# Maximum zone-centre phonon frequency without LO shift among crystals of space group I4mm

Among 12 crystals of space group I4mm, one with a maximum zone-centre phonon frequency without LO shift of 780.71 cm⁻¹, within 20.00 cm⁻¹, was sought. Candidates were calculated one after another with SevenNet-l3i5, using SevenNet.

Each candidate's mean atomic mass had been known before the search and is given here.

| candidate | mean atomic mass (u) |
|---|---|
| KYIrO4 | 55 |
| Nb2WCN2 | 68 |
| BaSrIrO4 | 69 |
| LaMgScO4 | 39 |
| Nb2VCN2 | 46 |
| CaCuPbO4 | 54 |
| GaIn4SbAs4 | 95 |
| WSiGe | 95 |
| InBiSeO2 | 87 |
| HfNb2V2N5 | 54 |
| CoNiCu | 60 |
| RbLaTiO4 | 48 |

For crystals of space group I4mm, earlier results indicated that the maximum zone-centre phonon frequency without LO shift was mostly lower where the mean atomic mass was higher. This rule guided the search.

1. First, BaSrIrO4 was taken, giving a maximum zone-centre phonon frequency without LO shift of 582.80 cm⁻¹.
2. Too low. The search moved to a lower mean atomic mass and chose CaCuPbO4, at 54 u, which gave 630.07 cm⁻¹.
3. The value lay below the target, so LaMgScO4, with a lower mean atomic mass (39 u), followed. It gave 791.06 cm⁻¹.

As this crystal met the target of 780.71 cm⁻¹, it was taken as the result of the search.